The task is to determine the share of In replaced by Zn that brings the density of states near the Fermi level of In2TeC (R3m) to 0.182 states/eV per atom within 0.010 states/eV per atom. All runs use PBEsol in VASP 6.6.1. The accessible settings are limited to 0, 7.14, 12.5 and 25 %.

Run 1 at 7.14 %: 0.134 states/eV per atom. The value is too low, and the direction of change is not yet known. A second run at 0 % gives 0.047 states/eV per atom.

Drawing a straight line through the last two points puts the target near 11.1 %. The run at 12.5 %, the closest available setting, gives 0.182 states/eV per atom. This is within tolerance of the target, and the search ends.